Screening crystals of three elements by mean nearest-neighbour distance

We search 13 crystals of three elements for a mean nearest-neighbour distance of 2.060 Å, within 0.030 Å, using rigid-ion Morse calculations in LAMMPS, one candidate after another.

For every candidate, the mean atomic mass is already available:

| candidate | structure | mean atomic mass (u) |
|---|---|---|
| Ba2ZrO4 | I4/mmm | 61 |
| TiSi2O6 | C2/c | 22 |
| ZrGe3O8 | P-4m2 | 36 |
| MgNiO2 | P-6m2 | 29 |
| Si3GeO8 | P2/m | 24 |
| ZrSi3O8 | P-4m2 | 25 |
| BaMg2O3 | Immm | 39 |
| MgZn2O3 | C222_1 | 34 |
| Zr2TiO6 | Immm | 36 |
| MgZn2O3 | Cc | 34 |
| Zn2SiO4 | Cmmm | 32 |
| ZnGeO3 | Ibam | 37 |
| Ba6GeO8 | Fm-3m | 68 |

To pick the next candidate, we use a trend seen in earlier results for crystals of three elements: a higher mean atomic mass mostly comes with a larger mean nearest-neighbour distance.

As a first candidate, ZnGeO3 gives 1.762 Å. With the value below the target, Ba2ZrO4 is chosen for its higher mean atomic mass of 61 u. It yields 2.265 Å. The result is too high, so the search moves to a lower mean atomic mass. For BaMg2O3, with 39 u, the value is 2.143 Å. After three runs, the search stops without a match. The results so far and the rule behind the search say that the wanted crystal should have a mean atomic mass between 37 u and 39 u. None of the untried candidates falls in that range. The closest result was that of BaMg2O3, with 2.143 Å.